## Search over pressure for a chosen lattice parameter a in Zr2Ni (I4/mcm)

Runs with PBEsol in VASP 6.6.1 are used to locate the pressure at which the lattice parameter a of Zr2Ni (I4/mcm) equals 6.3812 Å, within 0.0040 Å. The calculations can be done at 0, 1.5, 3 and 6 GPa and at no other settings.

The first calculation, at 0 GPa, yields 6.4229 Å.

Value too high at this point. Because pressure usually shortens the lattice parameters, the correction points toward 3 GPa. Run at 3 GPa: 6.3811 Å.

The target was 6.3812 Å, and this result is within tolerance. Done.

By interpolation between the runs, the exact value 6.3812 Å corresponds to about 2.99 GPa.